The task: among 15 crystals that contain molybdenum, find one whose formation energy is -0.991 eV/atom, within 0.030 eV/atom. We run PBE+D3(BJ) in the unnamed code for one crystal at a time. The table below gives the known mean atomic mass of each candidate.

```
candidate   structure  mean atomic mass (u)
NbMo3Se8        P-6m2                    84
Mo2TeSeS2        P3m1                    77
TaMoSe2S2       P-6m2                    83
TaMoBr2N2       P-6m2                    77
WMoO4           P-6m2                    57
NbMo3S8         P-6m2                    53
ReMoSe4         P-6m2                   100
NbMoTe2Se2      P-6m2                   100
ReMoSe2S2          Cm                    84
Mo4TeSe4S3       P3m1                    77
CrMoS4          P-6m2                    46
Mo4Se3S5         P3m1                    65
TaMoSe4         P-6m2                    99
WMo3S8           Pmm2                    61
ReMo3S8          Pmm2                    61
```

Earlier results for crystals that contain molybdenum show that those with a higher mean atomic mass mostly have a higher formation energy. We use this to guide the choice. We start with ReMoSe2S2. The result is -0.566 eV/atom. The result is too high. We move to a lower mean atomic mass and take Mo4Se3S5 (65 u). It gives -0.881 eV/atom. The linear estimate from the last two results is a mean atomic mass of about 58 u. WMoO4, at 57 u, is the nearest one left. Its result is -1.893 eV/atom. That is too low. So next we pick a crystal with a higher mean atomic mass: WMo3S8, at 61 u. It gives -1.003 eV/atom. The search is over after four runs: this crystal is the one we were looking for.